A Young's modulus of 221.71 GPa, within 10.00 GPa, is targeted for BP (zinc blende) by varying the share of B replaced by Al. All runs were made in UPET with PET-OMAD-S. Runs can only be performed at the following settings: 0, 25, 50, 75 and 100 %.

Starting at 100 %, the result is 109.70 GPa. A result that is too low at the edge of the range leaves only one direction open. Accordingly, 50 % was chosen next, giving 154.55 GPa.

Moving in the same direction, a run at 25 % was made, since the last step did not go far enough. It yields 215.26 GPa. This falls within the tolerance, so the search is complete after three runs.